# Tuning the minimum direct gap of MgH2 (rutile) through the pressure

Using CP2K 2026.2 with rev-vdW-DF2, runs at several settings were made to find the pressure at which the minimum direct gap of MgH2 (rutile) is 4.97 eV, within 0.02 eV. Only the settings 0, 2.5, 5 and 7.5 GPa were available for the runs.

The first run, at 0 GPa, gives 4.66 eV. A value below the target was obtained in the first run, which used a setting at one end of the range. The search is therefore continued on the one remaining side, with 2.5 GPa. The result is 4.83 eV. The last two runs give a straight line that meets the target at roughly 4.6 GPa, and the run at the closest available setting, 5 GPa, gives 4.97 eV. Since this result lies within the tolerance, the search was complete after three runs.